### Finding the biaxial strain in the (0001) plane that gives CdSe (wurtzite) a chosen volume per atom

The aim is to set the biaxial strain in the (0001) plane so that CdSe (wurtzite) reaches a volume per atom of 27.917 Å³, to within 0.050 Å³. Calculations with PBEsol in GPAW are used for this. Only a fixed set of settings is allowed: -0.75, 0, +0.75 and +1.5 %.

Run one, at 0 %, returns 28.015 Å³.

The result so far is too high. Physics gives a guide here: stretching a crystal usually gives it more volume. Following it, we choose -0.75 % and obtain 27.785 Å³. The target of 27.917 Å³ lies between the results for -0.75 % and 0 %. These are neighbouring settings. Neither result is within the tolerance. The closest is 0 %, at 28.015 Å³. A straight line between the two reaches the target at about -0.32 %.